Maximum zone-centre phonon frequency without LO shift across crystals that contain magnesium: locating a target value

The candidates are 13 crystals that contain magnesium, and the target is a maximum zone-centre phonon frequency without LO shift of 762.37 cm⁻¹, within 20.00 cm⁻¹. Calculations with MACE-MPA-0 in MACE treat them one at a time.

Earlier calculations give the mean nearest-neighbour distance of each candidate, listed in the table below.

| candidate | structure | mean nearest-neighbour distance (Å) |
|---|---|---|
| CaMgHf2P4 | P4/mmm | 2.66 |
| MgFeSn2H6 | Amm2 | 1.66 |
| MgZnCdO3 | Cm | 2.03 |
| Mg6HgS7 | R-3m | 2.62 |
| MgSb2O6 | Cmmm | 1.98 |
| MgCuSO | Pmmm | 2.16 |
| Mg5ZnSe6 | Cmmm | 2.73 |
| Mg2GeO4 | I-42d | 1.84 |
| MgCr2S4 | spinel | 2.43 |
| MgZn2HgO4 | Ima2 | 2.01 |
| MgZnGeO3 | P3m1 | 2.01 |
| MgGeBi2 | I-42d | 2.81 |
| Mg2Cd2SiGeO8 | Imm2 | 1.87 |

The choice is guided by earlier results for crystals that contain magnesium: in these, a larger mean nearest-neighbour distance mostly comes with a lower maximum zone-centre phonon frequency without LO shift.

1. For Mg6HgS7, the first candidate, the result is 387.58 cm⁻¹.
2. Since the result falls short of the target, the next choice is MgCuSO, whose mean nearest-neighbour distance of 2.16 Å is smaller. It yields 573.03 cm⁻¹.
3. From a linear estimate, the target should correspond to a mean nearest-neighbour distance of about 1.69 Å. Next is MgFeSn2H6, whose mean nearest-neighbour distance of 1.66 Å is nearest to that, giving 2698.24 cm⁻¹.
4. Following a straight line through the two latest results, the target lies at a mean nearest-neighbour distance near 2.12 Å, so MgZnCdO3 (2.03 Å), the nearest remaining candidate, is tried and gives 498.42 cm⁻¹.
5. The last two results, taken along a straight line, suggest a mean nearest-neighbour distance of roughly 1.99 Å. Among the candidates left, MgSb2O6 with 1.98 Å is the closest match and gives 757.32 cm⁻¹.

This crystal meets the target of 762.37 cm⁻¹, so the search ends after five runs.